Target: a lattice parameter c of 9.9826 Å for SiC (P6_3mc), within 0.0100 Å. Variable: pressure. Method: PBE in VASP. The available settings are restricted to 0, 5, 10 and 15 GPa.

A first calculation at 0 GPa gives 10.1288 Å. The current value is too high. Since pressure usually shortens the lattice parameters, the next run moves to 5 GPa, which gives 10.0525 Å. Fitting a straight line to the last two results puts the target near 9.6 GPa. The run is made at 10 GPa, the nearest available setting, and gives 9.9826 Å. This meets the target of 9.9826 Å within the tolerance, and the search is complete after three runs.